The task: find the biaxial strain in the (010) plane at which Ni3Ag2Sn2 (Cm) has a volume per atom of 17.02 Å³, to within 0.03 Å³. Each run is a MACE-MPA-0 calculation in MACE 0.3.16. The choice is limited to -4.5, -3, -1.5 and 0 %, the only settings at which runs can be made.

The search begins at −3 %, which gives 16.80 Å³.

The current value is too low. Since stretching a crystal usually gives it more volume, we choose −1.5 %, and the result is 17.01 Å³. The result is within the tolerance, so no more runs are needed. The search took two runs.